Setting the volume per atom of GaInAs2 (R3m) by varying the biaxial strain in the (0001) plane

The question is which biaxial strain in the (0001) plane gives GaInAs2 (R3m) a volume per atom of 28.832 Å³, with a tolerance of 0.090 Å³. PBE calculations in CP2K 2026.2 settle it. The choice is limited to 0, +1.5, +3 and +4.5 %, since calculations are possible at these settings and at no others.

A first run at 0 % yields 26.977 Å³.

It is known that stretching a crystal usually gives it more volume. Because the current value is too low, the next run used +1.5 % and obtained 27.595 Å³.

A linear estimate puts the target at roughly +4.5 %, so the next run is at +4.5 %, the closest setting. It gives 28.864 Å³.

Since the result is within the tolerance, the search ends.

The table below lists every run described above, in the order in which they were made.

```
strain (%)  volume per atom (Å³)
0                         26.977
1.5                       27.595
4.5                       28.864
```